For Ti2InN (P6_3/mmc), which pressure gives a volume per atom of 13.487 Å³, within 0.050 Å³? We answer this with calculations in VASP, using PBEsol. Only the settings 0, 3, 6, 9 and 12 GPa are available for calculation.

At 9 GPa, the starting point, the result is 13.306 Å³. So far the result is too low. Given that pressure lowers the volume per atom, the setting on the side indicated is 6 GPa, and it yields 13.522 Å³. This is within the tolerance of the target, and the search is complete.